Problem: from 10 crystals that contain silicon, find a crystal with a minimum direct gap of 7.05 eV (tolerance 0.20 eV). The minimum direct gap is computed with HLE17 in VASP for one candidate at a time. Before these calculations, the structures had been relaxed with a different method, r2SCAN.

Known mean atomic masses of the candidates:

```
candidate	mean atomic mass (u)
Zr2SiGeO8 (I-4m2)	34
Ti2SiGeO8 (I-4m2)	27
CdAg2SiSe4 (I-42m)	84
SiC (P6_3mc)	20
SiSe2 (C222_1)	62
Si11Ge (P3m1)	32
ZrSi4C5 (P3m1)	26
SiO2 (C222_1)	20
Si4GeC5 (P3m1)	25
Si11Sn (P3m1)	36
```

For crystals that contain silicon, earlier results suggest that a higher mean atomic mass usually comes with a smaller minimum direct gap, so the choice follows that trend. For SiSe2, chosen first, the result is 2.27 eV. The value is too low. Moving to a lower mean atomic mass, we calculate SiO2, whose mean atomic mass is 20 u, and obtain 7.06 eV. Since this value is within the tolerance of the target, the crystal is the one sought, found after two runs.